## Which pressure brings the lattice parameter a of SrZrAl2O6 (P4/mmm) to a set value

We look for the pressure that brings the lattice parameter a of SrZrAl2O6 (P4/mmm) to 3.63 Å, allowing a deviation of 0.01 Å. The runs are PBEsol calculations carried out in VASP 6.6.1. Here the available settings are 0, 3, 6 and 9 GPa, and results exist for no others.

We begin at 3 GPa and obtain 3.66 Å. The result up to now is too high. It is known that pressure usually shortens the lattice parameters, so the setting should be changed in that sense, and we therefore try 6 GPa, obtaining 3.65 Å. The last step went the right way but not far enough, so the next run is at 9 GPa, further on. It gives 3.63 Å. Since this lies within the tolerance of the target value, we stop here, having made three runs in total.